Which of 9 crystals of three elements has a minimum direct gap of 1.225 eV, to within 0.200 eV? Each candidate is calculated in turn with PBE in CP2K. Before these calculations, the structures had been relaxed using PBEsol.

The mean atomic mass of each candidate is already known and is listed below.

```
candidate	mean atomic mass (u)
HfSiO4 (Cmc2_1)	45.1
ZnGeO3 (R3c)	37.2
In2AuCl3 (P-3m1)	88.8
GeSn5N8 (F-43m)	55.6
ZrCdO3 (R3c)	50.3
Al5InN6 (C2/m)	27.8
Ge3SnO8 (Immm)	38.7
YHO2 (Pnma)	30.5
Ga2InN3 (Cm)	49.4
```

For crystals of three elements, previous results suggest that the minimum direct gap is mostly smaller when the mean atomic mass is higher, and the candidates are chosen with this in mind. The first calculation, for HfSiO4, gives a minimum direct gap of 4.811 eV. As the result is too high, the search moves to a higher mean atomic mass, choosing In2AuCl3 (88.8 u). This gives 1.260 eV. This is the crystal that matches 1.225 eV, so the search finishes here.